Density of crystals that contain niobium: search for a target value

Calculations with r2SCAN+SOC in the unnamed plane-wave code determine the density of 11 crystals that contain niobium, one at a time, until one comes to 7.60 g/cm³, within 0.20 g/cm³.

Known values of the mean atomic mass for all candidates are given below.

| candidate | mean atomic mass (u) |
|---|---|
| Ta2Nb4C3 (P-3m1) | 85.5 |
| NbMoSi (Fmmm) | 72.3 |
| NbW2Si6 (Fmmm) | 69.9 |
| Ti2NbGe6 (C222) | 69.4 |
| Nb3Ga (Pm-3n) | 87.1 |
| NbMo (R-3m) | 94.4 |
| TiNb3N4 (Pmm2) | 47.8 |
| TaNbBi2 (Cm) | 173.0 |
| NbCu (NiAs type) | 78.2 |
| HfTa2NbN4 (Pmm2) | 86.2 |
| NbZn2 (cubic Laves) | 74.6 |

Among crystals that contain niobium, a higher mean atomic mass has mostly gone with a higher density in earlier results. The search uses this to pick the next candidate.

The search starts with NbW2Si6, which gives 8.42 g/cm³. Since the value is above the target, TiNb3N4 is chosen for its lower mean atomic mass of 47.8 u. Its result is 7.66 g/cm³. This is the crystal sought. The search took two runs.